Which of 13 crystals of two elements has a Debye temperature of 345.6 K, within 10.0 K? The Debye temperature is calculated with PBEsol in VASP 6.6.1, one candidate at a time. Known values of the mean atomic mass for the candidates are listed here.

```
candidate   structure  mean atomic mass (u)
TaMo           P4/nmm                   138
TeSe               C2                   103
MnCd2          P4/mmm                    93
PtRu5           P-6m2                   117
ZnAg3      Cu3Au type                    97
HgTe           P3_221                   164
TiCu2          P6/mmm                    58
Si3Sn             R3m                    51
TaW7            P-4m2                   183
CaH2             Pnma                    14
TaSb2            C2/m                   141
EuO         rock salt                    84
SrO         rock salt                    52
```

For crystals of two elements, earlier results link mean atomic mass and Debye temperature: where the mean atomic mass is higher, the Debye temperature is mostly lower. This trend guides the choice.

The calculation for TaSb2, the first candidate, gives 320.8 K. This is too low, so the next candidate has a lower mean atomic mass: TaMo, at 138 u. It gives 354.2 K. The match is within the tolerance, so the search over crystals is complete.